Problem: at which pressure does the volume per atom of TiRu (CsCl type) reach 13.929 Å³, within 0.020 Å³? Calculations with PBEsol in VASP 6.6.1 answer this. Runs can be carried out at 0, 3, 6 and 9 GPa and at no other setting.

Starting at 0 GPa gives 14.107 Å³.

The current result is too high. It is known that pressure lowers the volume per atom. The search therefore moves to 3 GPa, which yields 13.932 Å³.

The deviation from the target 13.929 Å³ is within the tolerance. The search ends here.